Calculations with PBEsol in VASP 6.6.1 are used to find the biaxial strain in the (010) plane for which Al3In2P4N (Cm) attains a strain normal to the plane of −1.224 %, to within 0.100 %. The settings considered here are restricted to -2, -1, +1 and +2 %.

The first run, at −1 %, yields 0.699 %.

It is known that a crystal that is stretched in a plane usually gets thinner across it. With the current value too high, the calculation was therefore repeated at +2 %, which yielded −1.215 %. This lies within the tolerance, and the search was concluded after two runs.